I wanted to find the pressure at which MnCo2 (CdI2 type) has a lattice parameter a of 2.4083 Å, give or take 0.0009 Å, and used PBEsol in Quantum ESPRESSO to get there. Keep in mind that I can only compute at 0, 2.5, 5 and 7.5 GPa.

I started at 0 GPa and got 2.4149 Å. The current value is too high. I went to 2.5 GPa because pressure usually shortens the lattice parameters, and that run returned 2.4085 Å. That is within the tolerance, so I stopped there.